Which pressure gives the mean nearest-neighbour distance we want for ZrHf2Se6 (P-31m)

Goal: find the pressure that brings the mean nearest-neighbour distance of ZrHf2Se6 (P-31m) to 2.629 Å, give or take 0.002 Å. Method: PET-MAD-S 1.6+D3(BJ), code: UPET 0.3.1. Only 0, 1.5, 3 and 6 GPa are available as settings for a run.

We start at 0 GPa and get 2.667 Å. Our last value was too high, and since pressure usually brings the atoms closer together, we know where to look next. The run at 3 GPa gives 2.646 Å. A straight line through the last two runs reaches the target at about 5.4 GPa. The nearest setting we can use is 6 GPa, and it gives 2.629 Å. This is within the tolerance, and the search is complete after three runs.